Calculations with LDA in VASP serve to find the biaxial strain in the (010) plane that brings the mean nearest-neighbour distance of Co5Ru3 (Pmm2) to 2.4516 Å, to within 0.0040 Å. Calculations are available only at -3, -1.5, 0, +1.5 and +3 %, so the answer must be chosen from these settings.

A first calculation at 0 % yields 2.4185 Å. The value so far is too low. Since stretching a crystal usually moves its atoms apart, the next run uses +3 %, which gives 2.4536 Å. This meets the target of 2.4516 Å within the tolerance, and no further runs are needed. Interpolating between the calculated settings, 2.4516 Å itself corresponds to roughly +2.83 %.